Goal: find the biaxial strain in the (001) plane at which the band gap of AlP (zinc blende) equals 1.170 eV to within 0.020 eV. Method: PBEsol calculations in Elk. For this question, the set of allowed settings is fixed: -4.5, -3, -1.5 and 0 %.

At 0 %, the first run gives 1.450 eV.
The result of the first run, made at the edge of the range of settings, was above the target. This leaves settings on one side only. Of these, −3 % is run next, with the result 1.180 eV.
This result is within the tolerance, and the search ends after two runs.